### Share of In replaced by Si as a means of setting the lattice parameter c of InAs (wurtzite)

The question taken up next concerns InAs (wurtzite): which share of In replaced by Si gives it a lattice parameter c of 7.137 Å, to within 0.010 Å? It is settled by calculations with PET-OMat-S in UPET. Calculations are available at 0, 5.56, 12.5 and 25 % and at no other settings.

Starting at 0 % gives a value of 7.174 Å.

Too high a value from the first run, made at the end of the available range, leaves only one direction open. The next run therefore uses 5.56 % and gives 7.137 Å.

Since this falls within the tolerance, the search is complete.